Selecting one of the crystals of two elements by its volume per atom

Which of 11 crystals of two elements has a volume per atom of 17.27 Å³, within 0.60 Å³? To answer this, we calculate the volume per atom of one candidate after another with r2SCAN in VASP 6.6.1. We have at our disposal the mean atomic mass of each candidate, listed in the table below.

| candidate | structure | mean atomic mass (u) |
|---|---|---|
| AuPd2 | P1 | 136.60 |
| GaSi | Fd-3m | 48.90 |
| CuO | wurtzite | 39.77 |
| MgSi | P4/mmm | 26.20 |
| RbIn3 | Cu3Au type | 107.48 |
| ScTl | rock salt | 124.67 |
| ZnO | P6_3/mmc | 40.69 |
| Ti3Al | Fm-3m | 42.65 |
| SiO2 | I4_1/amd | 20.03 |
| NiO | zinc blende | 37.35 |
| Zr3O | P6_3/mmc | 72.42 |

Since earlier results for crystals of two elements show that a higher mean atomic mass mostly accompanies a larger volume per atom, we let the mean atomic mass guide the choice.

The first calculation, for ScTl, yields a volume per atom of 26.00 Å³.

Too high a value calls for a lower mean atomic mass. The next candidate is Zr3O, at 72.42 u, and it yields 17.88 Å³.

The value lies above the target, which points to a crystal with a lower mean atomic mass. For GaSi, with 48.90 u, the result is 17.22 Å³.

This crystal is therefore the one sought, and the search ends here.